Which of the 12 crystals that contain scandium reaches a minimum direct gap of 3.98 eV, within 0.10 eV? We answer this by calculating candidates one at a time with r2SCAN in the unnamed code. Below are the values of mean nearest-neighbour distance for all candidates, as obtained in earlier calculations.

```
candidate,structure,mean nearest-neighbour distance (Å)
YSc3Ga2N6,P3m1,2.225
Sc3AlN4,Cmmm,2.175
Sc2GaN3,P4/mmm,2.169
Sc3Al2N5,I4/mmm,2.107
YSc4BN6,P3m1,1.983
KScTi2O6,Amm2,1.959
Sc2AlGaO6,P-6m2,1.937
Y2Sc3N5,Immm,2.289
ScCuTe2,I-42d,2.658
LaYSc2O6,P4/mmm,2.165
Sc2Se3,C2/m,2.639
ScAl2In3N6,P31m,1.984
```

We let earlier results guide the search. For crystals that contain scandium, those with a larger mean nearest-neighbour distance have mostly shown a smaller minimum direct gap.

1. The search begins with Y2Sc3N5, with a minimum direct gap of 0.94 eV.
2. The result is below the target, which points to a crystal with a smaller mean nearest-neighbour distance. Next is Sc2AlGaO6 (1.937 Å), giving 4.04 eV.

That matches the target of 3.98 eV within the tolerance, and the search ends after two runs.